### Biaxial strain in the (001) plane as a control on the mean nearest-neighbour distance of TiPt2SnS8 (C2/m)

For TiPt2SnS8 (C2/m), we search for the biaxial strain in the (001) plane that yields a mean nearest-neighbour distance of 2.440 Å within 0.001 Å, running MACE-MPA-0 calculations in MACE. Only the settings 0, +1.2, +2.4 and +3.6 % enter the calculations, so the answer must come from among them.

The search starts at +1.2 %, where the result is 2.436 Å.
The value so far is too low. Since stretching a crystal usually moves its atoms apart, the search moves to +3.6 %, which gives 2.444 Å.
From the last two runs, a linear estimate gives about +2.4 %. The nearest setting we can use is +2.4 %, which yields 2.440 Å.
This is within the tolerance of the target value, so the search ends.

The following table collects each run in turn, from first to last.

```
strain (%)	mean nearest-neighbour distance (Å)
1.2	2.436
3.6	2.444
2.4	2.440
```